Strain along [11-20] under uniaxial stress required for a target transverse strain in AlB5N6 (R32)

Calculations with PBE+D3(BJ) in VASP determine the strain along [11-20] under uniaxial stress at which AlB5N6 (R32) has a transverse strain of 0.13 %, to within 0.05 %. The available settings are limited to -1.6, -0.8, +0.8 and +1.6 %.

Starting at +1.6 %, the calculation gives −0.26 %.

The result so far is too low, and a crystal that is stretched in one direction usually shrinks across it. This points to +0.8 %, which gives −0.14 %.

A straight line through the last two runs reaches the target at about −1.00 %. The nearest available setting, −0.8 %, gives 0.14 %.

This is within tolerance. The search ends.

The following table lists each of the runs above in the order in which they were carried out.

| strain (%) | transverse strain (%) |
|---|---|
| 1.6 | −0.26 |
| 0.8 | −0.14 |
| −0.8 | 0.14 |